### The band gap of crystals of space group P3m1: locating a chosen value

Which of 12 crystals of space group P3m1 has a band gap of 1.110 eV, within 0.050 eV? The band gap is calculated with PBEsol+D3(BJ) in GPAW 26.7.0 for one candidate at a time. The table below lists the mean atomic mass, already known, for each candidate.

```
candidate,mean atomic mass (u)
Al3AsP2,36.30
Cd3SnTeSe3,102.56
Sn2SbI,121.52
Al3SbAsP,51.43
Zn3HgS4,65.62
Al2InP3,43.62
Al3Bi2As,95.64
Ga2InN3,49.38
In3SbAsP,95.35
GeC,42.32
In2BAsP2,62.89
ZnCd3TeSe3,95.89
```

For crystals of space group P3m1, earlier results indicate that the band gap is mostly smaller where the mean atomic mass is higher. The search uses this as a guide.

The first candidate is Al3AsP2, and its band gap comes out as 1.165 eV. With the result above the target, GeC is chosen for its higher mean atomic mass of 42.32 u. It gives 1.985 eV. With GeC, the result moved further from the target, against the guide, so the mean atomic mass alone does not settle the matter. The search goes on. Since the result is too high, the next candidate has a higher mean atomic mass. This is In3SbAsP, at 95.35 u, and it gives 0.000 eV. Linear estimation from the last two results suggests a mean atomic mass of about 65.70 u. Nearest among those left is Zn3HgS4, with 65.62 u, which gives 0.912 eV. By a linear estimate from the last two results, the target corresponds to a mean atomic mass of about 59.17 u. The closest remaining candidate, In2BAsP2 at 62.89 u, gives 0.000 eV. The result for In2BAsP2 went the wrong way, which shows that the mean atomic mass is not the only thing that counts. The search continues from here. Since the result is too low, the next candidate has a lower mean atomic mass. This is Al2InP3, at 43.62 u, and it gives 1.096 eV. Since this is within the tolerance of the target value, this crystal is the one that was looked for, found after six runs.